Setting the volume per atom of TiAg (P4/nmm) by biaxial strain in the (110) plane

Task: find the biaxial strain in the (110) plane at which the volume per atom of TiAg (P4/nmm) reaches 17.04 Å³, within 0.01 Å³. Calculations use r2SCAN in VASP. Results can be obtained only for -0.8, 0, +0.8 and +1.6 %.

Start at 0 %. Result: 17.14 Å³. The value so far is too high. Since stretching a crystal usually gives it more volume, the next setting is -0.8 %. It gives 17.04 Å³. That meets the target of 17.04 Å³ within the tolerance. No further runs are needed.